Target: a maximum zone-centre phonon frequency without LO shift of 611.8 cm⁻¹, within 20.0 cm⁻¹. Candidates: 16 crystals of space group R3. Method: PBE in Quantum ESPRESSO 7.5, one candidate per run.

From earlier calculations, the volume per atom is known for each candidate. The values are:

```
candidate   volume per atom (Å³)
ScAl2BiO6                  10.76
Ti2AlCuO6                  10.08
Al2GaInO6                  10.12
LuAl2GaO6                  10.09
Ru4Ge3C                    13.90
Co4Si3Ge                   11.26
Al5GaN6                    10.85
AlGa3O6                     9.75
ScAl5N6                    11.22
Li2TaSbO6                  10.75
Al3GaS6                    17.84
ScAl2GaO6                   9.87
NaLiNb2S6                  21.01
NaLiTa2Se6                 23.67
NaLiNb2Se6                 24.05
NaLiTa2S6                  20.61
```

Earlier results for crystals of space group R3 show that those with a larger volume per atom mostly have a lower maximum zone-centre phonon frequency without LO shift. This guides the choice of candidates.

Run 1: Al5GaN6, with a maximum zone-centre phonon frequency without LO shift of 701.9 cm⁻¹.

Since the value is above the target, the search moves to a larger volume per atom. Ru4Ge3C, at 13.90 Å³, yields 600.2 cm⁻¹.

This crystal is the one sought, and the search stops after two runs.